# Finding the biaxial strain in the (110) plane that gives Ba2SrCaTi4O12 (I4/mmm) its target volume per atom

At which biaxial strain in the (110) plane does the volume per atom of Ba2SrCaTi4O12 (I4/mmm) hit 11.720 Å³, within 0.020 Å³? We find out by running PET-OMAD-S calculations in UPET. The settings available for runs are -3, -2, -1 and 0 %, and only those.

Our first run is at 0 %. It comes out at 12.051 Å³. So far the result is too high. We know that stretching a crystal usually gives it more volume, so that points to −1 % as the next setting. It gives 11.886 Å³. A straight line through the last two runs reaches the target at about −2.0 %. The nearest available setting is −2 %, which gives 11.720 Å³. That result is within the tolerance, which wraps up the search after three runs.